At which pressure does ZrWO5 (I4mm) reach a density of 4.497 g/cm³, to within 0.010 g/cm³? This is settled by PBE calculations run in CP2K. Only 0, 1.5, 3, 4.5 and 6 GPa are available as settings for the runs.

The search starts at 0 GPa, which gives 4.281 g/cm³. With the value too low and the fact that pressure raises the density, 1.5 GPa is the next setting to run. It yields 4.334 g/cm³. From the last two runs, a linear estimate gives roughly 6.1 GPa. The closest setting that can be run is 6 GPa, and it yields 4.496 g/cm³. Close enough to 4.497 g/cm³. Done after three runs.

All runs described above are listed below in the order they were made.

| pressure (GPa) | density (g/cm³) |
|---|---|
| 0 | 4.281 |
| 1.5 | 4.334 |
| 6 | 4.496 |